We seek the pressure for which the calculated density of AlInO3 (cubic perovskite) equals 6.355 g/cm³ within 0.010 g/cm³. All runs use PBE in Quantum ESPRESSO. Runs can be carried out at 0, 3, 6 and 9 GPa, and at no other setting.

We begin at 0 GPa, which yields 6.161 g/cm³. Result so far: too low. Physical basis for the next step: pressure raises the density. Next setting: 3 GPa, giving 6.261 g/cm³.

From a linear estimate based on the last two runs, the target should be reached at roughly 5.8 GPa. The nearest available setting is 6 GPa, so the next run is made there. It gives 6.356 g/cm³. This meets the target of 6.355 g/cm³ within the tolerance. The search is complete.